We want the biaxial strain in the (0001) plane at which HfSnSe4 (P-3m1) has a minimum direct gap of 1.663 eV, give or take 0.008 eV. I used HSE06@PBE in GPAW to find it. The geometries come from an earlier relaxation with PBE+D3(BJ). That is not the method behind the values here. The settings available to me are -1.6, -0.8, 0, +0.8 and +1.6 %, and nothing in between.

At -1.6 %, the first result is 1.601 eV.
My first run sat at the very end of the available settings. Its value came out too low. So the search can only move in one direction. I ran 0 % next. The result is 1.688 eV.
From the last two runs, a linear estimate gives about -0.46 %. The closest available choice is -0.8 %. The result there is 1.648 eV.
No setting meets the tolerance. -0.8 % and 0 % are neighbours, and the target of 1.663 eV falls between their results. Both miss it by too much. The nearest is -0.8 % at 1.648 eV. Interpolating linearly, the target would be reached near -0.50 %.